Here the search runs over 11 crystals that contain hafnium. The aim is a minimum direct gap of 2.53 eV, within 0.10 eV, and each candidate is calculated separately with LDA in VASP 6.6.1.

We begin from the formation energy of the candidates, available from earlier calculations and listed below.

| candidate | formation energy (eV/atom) |
|---|---|
| HfSi4GeN8 (R3m) | −1.1473 |
| HfNF (half-Heusler) | −2.7505 |
| HfTiO4 (I-4m2) | −3.6780 |
| ZrHfPb2O6 (P4/mmm) | −2.8363 |
| SrHfO3 (cubic perovskite) | −3.7745 |
| ZrHfO4 (I4_1/a) | −3.9293 |
| Hf2NbIrO8 (Cmm2) | −3.0043 |
| SrCaHf2O6 (I-42m) | −3.7909 |
| Hf3Si3N8 (R3) | −1.5056 |
| Hf5SiN8 (I-4) | −1.7186 |
| HfRhBi (half-Heusler) | −0.6746 |

For crystals that contain hafnium, previous results indicate that the formation energy and the minimum direct gap tend to move in opposite directions, those with a higher formation energy mostly having a smaller minimum direct gap. We use this to pick candidates.

For Hf2NbIrO8, the first candidate, the calculation gives a minimum direct gap of 0.57 eV.

To bring the value up, we move to a lower formation energy and take ZrHfO4, at −3.9293 eV/atom. The calculation gives 4.15 eV.

Joining the last two results by a straight line, we expect the target at a formation energy of about −3.5107 eV/atom. Among those left, HfTiO4 (−3.6780 eV/atom) is nearest and gives 2.50 eV.

This crystal is therefore the one we were looking for.